This section seeks the biaxial strain in the (001) plane that brings the volume per atom of AlGa2As3 (Imm2) to 23.363 Å³, within 0.030 Å³. The calculations are done with GFN1-xTB in tblite 0.8.0. Only the settings -1.5, -0.75, 0, +0.75 and +1.5 % were available for the runs.

Starting at -1.5 %, the calculation gives 22.871 Å³.

It is known that stretching a crystal usually gives it more volume. With the present value too low, the next run therefore uses 0 %, which yields 23.203 Å³.

A straight line through the last two runs reaches the target at about +0.72 %. The nearest available setting is +0.75 %, and it gives 23.362 Å³.

With this value inside the tolerance, the search is complete after three runs.